Find the pressure at which Al3BN4 (Pm) has a mean nearest-neighbour distance of 1.732 Å, within 0.001 Å. The runs use PBE in VASP. We may compute the crystal at 0, 2, 4, 6 and 8 GPa and at no other setting.

A first run at 0 GPa yields 1.741 Å.

Because pressure usually brings the atoms closer together, a result that is too high calls for 4 GPa next. It gives 1.732 Å.

The result meets the target 1.732 Å within the tolerance, so no further run is needed.